# Matching a set volume per atom within a group of crystals that contain zinc

The search looks among 13 crystals that contain zinc for one with a volume per atom of 21.20 Å³, within 0.60 Å³. Each candidate is calculated in turn with r2SCAN in VASP.

The mean atomic mass of each candidate is already known. It is listed below.

```
candidate    structure  mean atomic mass (u)
Zn3Be2Se4S         R3m                  56.2
MgZnO2          Pmc2_1                  30.4
Zn4TeSe3         P-43m                  78.3
ZnSiSbAs            Pc                  72.5
MgZn5Te6         P-31m                  93.1
Mg3Zn2Pb3S8       C2/m                  67.6
Zn5HgTe3S3        P3m1                  83.9
CaZn2N2          P-3m1                  39.8
CaZnO2           P-6m2                  34.4
Zn5Te3Se2           Cm                  86.8
ZnPbS2           P-4m2                  84.2
Zn3CdTe4         Pm-3m                 102.4
Zn2SiGeN4         P2_1                  35.9
```

Earlier results for crystals that contain zinc show that those with a higher mean atomic mass mostly have a larger volume per atom. This trend guided the choice of candidates. The first calculation, for MgZn5Te6, gives 24.18 Å³. This is too high. A crystal with a lower mean atomic mass is next. This is Zn4TeSe3, with a mean atomic mass of 78.3 u. It gives 24.14 Å³. This exceeds the target. Mg3Zn2Pb3S8 is chosen next, since its mean atomic mass of 67.6 u is lower. The result is 20.95 Å³. The crystal meets the condition. The search took three runs.